## Searching over the pressure for a wanted lattice parameter a of Li4GeCO6 (C2)

The lattice parameter a of Li4GeCO6 (C2) depends on the pressure. We look for the pressure that gives 9.33 Å, within 0.01 Å. For this we run SevenNet-l3i5 calculations in SevenNet. The calculations can be done only at 0, 4, 8, 12 and 16 GPa.

At 4 GPa, the first run gives 9.44 Å. The result so far is too high. We know that pressure usually shortens the lattice parameters. So the next run uses 8 GPa. It gives 9.39 Å. The last two runs give a linear estimate of about 12.8 GPa. The nearest available setting is 12 GPa. There we get 9.33 Å. This value is close enough to the target. No further runs are needed.